Finding a match for a given maximum zone-centre phonon frequency without LO shift in crystals that contain zinc

There are 13 crystals that contain zinc. We need one with a maximum zone-centre phonon frequency without LO shift of 200.6 cm⁻¹ within 9.0 cm⁻¹. Each candidate is run separately with PET-OMat-S in UPET 0.3.1.

Mean nearest-neighbour distance for each candidate, known from earlier calculations:

```
candidate           mean nearest-neighbour distance (Å)
MgZn4S5 (R3m)                                      2.37
BaZn2As2 (I4/mmm)                                  2.77
Ti2ZnPd (P4mm)                                     2.70
ZnRhIrGe (F-43m)                                   2.64
CdZnS2 (R3m)                                       2.41
ZnSiP2 (P3m1)                                      2.27
ZnCd2Hg2Te5 (Imm2)                                 2.82
Zn4PbSe5 (R3m)                                     2.53
Zn2CdP2 (P-42m)                                    2.53
MgZnSeS (P3m1)                                     2.46
Mg2Zn5CdSe8 (R3m)                                  2.51
YZn (CsCl type)                                    3.10
MgZnTeSe (Pmm2)                                    2.59
```

Guide for the choice: among crystals that contain zinc, a larger mean nearest-neighbour distance has mostly come with a lower maximum zone-centre phonon frequency without LO shift in earlier results.

First candidate: MgZnTeSe. Its maximum zone-centre phonon frequency without LO shift is 271.5 cm⁻¹. Too high. Next is a crystal with a larger mean nearest-neighbour distance: BaZn2As2, at 2.77 Å. It gives 204.2 cm⁻¹. That matches the target of 200.6 cm⁻¹. This is the crystal sought.